# A search among crystals that contain tin for a given transverse speed of sound: progress report

We are looking for a crystal among 13 crystals that contain tin whose transverse speed of sound is 4.0 km/s, to within 0.1 km/s. Each candidate is calculated with PET-OMat-S in UPET 0.3.1, one after the other. The mean atomic mass is already known for each candidate and is listed in the table below.

| candidate | structure | mean atomic mass (u) |
|---|---|---|
| InAg6Sn | Pmm2 | 110 |
| LaOs3Sn2 | P6/mmm | 158 |
| Si6Ge5Sn | P31m | 54 |
| Si3Ge5SnPb | Cm | 77 |
| Sn4Te2SeS | P4/mmm | 105 |
| CsSnF3 | cubic perovskite | 62 |
| Si6SnPb | R3m | 62 |
| Si10GeSn8C | P1 | 66 |
| Si3Ge2Sn | Cm | 58 |
| Sc3SnB | Pm-3m | 53 |
| Cu12Sn3Sb | Pmm2 | 78 |
| Co3SiSn3 | Cm | 80 |
| Ag2WSnO6 | R-3 | 61 |

Among crystals that contain tin, a higher mean atomic mass has mostly gone together with a lower transverse speed of sound in earlier results. That trend helps decide which candidate to try next.

Our first calculation was for Si3Ge5SnPb. Its transverse speed of sound is 2.6 km/s.

Too low. We therefore moved to a lower mean atomic mass and took Sc3SnB, with 53 u. It yields 4.0 km/s.

This crystal is the one we were looking for, so the search stops here.